**Screening crystals of space group Pmm2 that contain sulfur by band gap**

We searched 9 crystals of space group Pmm2 that contain sulfur for a band gap of 0.48 eV (tolerance 0.02 eV), calculating one candidate after another with PBE in GPAW. Earlier calculations give the volume per atom of each candidate:

```
candidate	volume per atom (Å³)
Zn2Cd2Te2SeS	28.38
ScCuSO	15.01
Hf2SN	14.80
GePb3Te2SeS	30.24
CaCdSeS	30.51
SnPbSeS	28.12
ZnGeSeS	21.22
Cd4TeSe2S	30.01
LaCoSO2	15.23
```

Among earlier results for crystals of space group Pmm2 that contain sulfur, those with a larger volume per atom mostly have a larger band gap, which guides the choice here.

First up is SnPbSeS: its band gap comes out at 0.00 eV. That is too low, so next is a crystal with a larger volume per atom: CaCdSeS, at 30.51 Å³. It gives 1.70 eV. A linear estimate from the last two points suggests a volume per atom near 28.79 Å³. The closest remaining candidate is Zn2Cd2Te2SeS, at 28.38 Å³, giving 0.49 eV. That identifies the crystal sought, and no further candidates are needed.